We look for the pressure at which NbSi2C3 (P3m1) has a lattice parameter c of 15.978 Å, within 0.009 Å. The runs use r2SCAN in VASP. The search is limited to 0, 3, 6 and 9 GPa. Runs at other settings are not possible.

A first calculation at 0 GPa returns 16.099 Å.

Because pressure usually shortens the lattice parameters, a result that is too high calls for a move toward 3 GPa. That run gives 16.038 Å.

A straight line through the last two runs reaches the target near 6.0 GPa. The closest available setting is 6 GPa, which gives 15.980 Å.

The value is close enough. The search ends after three runs.